At which pressure does the lattice parameter c of GeTe (R3m) reach 10.8095 Å, within 0.0200 Å? PBE calculations in CP2K 2026.2 answer this. Runs are possible at 0, 0.5, 1 and 2 GPa, and at no other setting.

The first run, at 0 GPa, gives 10.9735 Å. We know that pressure usually shortens the lattice parameters. With the current value too high, this points to 0.5 GPa, which yields 10.8651 Å. The direction is right, the step too small. At 2 GPa, further on, we obtain 10.6261 Å. A linear estimate puts the target at about 0.85 GPa. The closest available setting is 1 GPa, which yields 10.7742 Å. The target 10.8095 Å lies between the results for 0.5 GPa and 1 GPa, which are neighbouring settings, but neither result falls within the tolerance. The closest is 1 GPa, with 10.7742 Å. A straight line between the two results reaches the target at about 0.81 GPa.